This search finds the biaxial strain in the (001) plane for which the mean nearest-neighbour distance of Li3Sb (Fm-3m) equals 2.806 Å within 0.001 Å. Calculations: MS2, GPAW. We can only run the calculations at -1.6, -0.8, 0, +0.8 and +1.6 %.

The first run, at 0 %, gives 2.818 Å.

Because stretching a crystal usually moves its atoms apart, a result that is too high calls for a move toward −0.8 %. That run gives 2.812 Å.

A straight line through the last two runs reaches the target near −1.60 %. The closest available setting is −1.6 %, which gives 2.806 Å.

This is within the tolerance, so the search ends.

The table below lists all runs in the order they were made.

```
strain (%)  mean nearest-neighbour distance (Å)
0                                         2.818
−0.8                                      2.812
−1.6                                      2.806
```